# Which strain along [1-100] under uniaxial stress gives MoC (WC type) the wanted transverse strain

Using r2SCAN in the unnamed plane-wave code, I searched for the strain along [1-100] under uniaxial stress at which MoC (WC type) has a transverse strain of -0.22 %, to within 0.04 %. The available runs cover -2, -1, +1 and +2 % and nothing in between.

The first run, at +2 %, gives -0.39 %. With the value too low, I used what is known from physics: a crystal that is stretched in one direction usually shrinks across it. That pointed me to -1 %, and the run gave 0.21 %. From a straight line through the last two runs I expect the target near +1.2 %, so I go to +1 %, the closest available. The result is -0.20 %. This lies close enough to the target of -0.22 %, and I stopped after three runs.